Among 10 crystals that contain zirconium, I wanted one with a maximum zone-centre phonon frequency without LO shift of 199.99 cm⁻¹, to within 20.00 cm⁻¹. The maximum zone-centre phonon frequency without LO shift was calculated with HSE06 in the unnamed code for one candidate at a time. The volume per atom of each candidate is already known from earlier calculations, and I list it in the table below.

| candidate | volume per atom (Å³) |
|---|---|
| Zr3In (I4/mmm) | 22.516 |
| ZrTaSi (P4/nmm) | 18.056 |
| Ba2ZrTaO6 (Fm-3m) | 14.160 |
| ZrS (rock salt) | 17.487 |
| Zr2N (CdI2 type) | 16.293 |
| Zr2VC3 (P-3m1) | 11.409 |
| ZrSe (WC type) | 19.737 |
| Zr3HfCN3 (Pm-3m) | 12.036 |
| ZrCdCu2Te4 (Aem2) | 30.903 |
| Zr2GaC (P6_3/mmc) | 16.908 |

I chose the next candidate using a trend from earlier results for crystals that contain zirconium: where the volume per atom is larger, the maximum zone-centre phonon frequency without LO shift is mostly lower. For Zr3HfCN3, the first one I calculated, the maximum zone-centre phonon frequency without LO shift is 562.27 cm⁻¹. Too high. I moved to Zr3In, whose volume per atom is larger at 22.516 Å³, and got 210.90 cm⁻¹. This is the crystal I was looking for, so the search ends here.